Finding the strain along [100] under uniaxial stress at which GaAlAs2 (P-4m2) reaches a given volume per atom

We want to find the strain along [100] under uniaxial stress that brings the volume per atom of GaAlAs2 (P-4m2) to 22.22 Å³, with a tolerance of 0.01 Å³, using LDA calculations in Quantum ESPRESSO. Only the settings -1, -0.5, 0, +0.5 and +1 % are open to calculation, so the search proceeds over this list alone.

We begin at 0 % and obtain 22.11 Å³. So far the value is too low. Since stretching a crystal usually gives it more volume, the next setting should lie on the side that corrects this, and we therefore try +1 %, which gives 22.22 Å³. This is within the tolerance of the target, so the search ends here.